The question here is at which pressure the maximum zone-centre phonon frequency without LO shift of GaInSb2 (R3m) reaches 206 cm⁻¹, within 1 cm⁻¹. We answer it with PBEsol calculations in the unnamed plane-wave code. We were able to run the calculations at 0, 1, 2 and 4 GPa, and at no other settings.

Starting at 2 GPa, we obtain 216 cm⁻¹. Because the value lies above the target and the direction is not yet known, we add a run at 4 GPa. It yields 226 cm⁻¹.

From a straight line through the latest two values, the target falls at roughly 0.0 GPa. Running the nearest setting, 0 GPa, gives 206 cm⁻¹. Since this matches the target of 206 cm⁻¹ within the tolerance, no further runs are needed.